Matching a target surface energy within films that contain magnesium

Sought is a crystal among 10 films that contain magnesium whose surface energy lies within 0.1 J/m² of 1.2 J/m². Calculations use MACE-MPA-0 in MACE, one candidate after another.

From earlier calculations, the candidates have the mean nearest-neighbour distances shown in the table.

\begin{tabular}{lrrr}
\hline
candidate & crystal structure & film & mean nearest-neighbour distance (Å) \\
\hline
MgSiP2(110) & I-42d & 12.2 Å & 2.302 \\
MgReN2(11-20) & P6\_3/mmc & 5.8 Å & 2.035 \\
Mg2SiO4(010) & Pbam & 8.8 Å & 1.853 \\
MgSiN2(110) & I-42d & 8.1 Å & 1.797 \\
Mg3HgSe2S2(11-20) & P3m1 & 10.4 Å & 2.485 \\
Mg4InSb(11-20) & R-3m & 4.8 Å & 2.911 \\
MgZn2O3(001) & Immm & 9.0 Å & 2.083 \\
MgSc2Ga2(100) & P4/mbm & 10.8 Å & 2.749 \\
MgCdTe2(110) & I-42d & 6.9 Å & 2.779 \\
MgSnO3(0001) & R-3 & 9.5 Å & 2.010 \\
\hline
\end{tabular}

For films that contain magnesium, earlier results suggest that a larger mean nearest-neighbour distance mostly comes with a lower surface energy. The candidates are picked with this in mind.

1. For Mg2SiO4(010), the first candidate, the calculation gives 1.4 J/m².
2. Above the target: a larger mean nearest-neighbour distance is needed, and MgReN2(11-20), at 2.035 Å, gives 1.2 J/m².

Here the crystal meets the target of 1.2 J/m², and no further candidates need checking.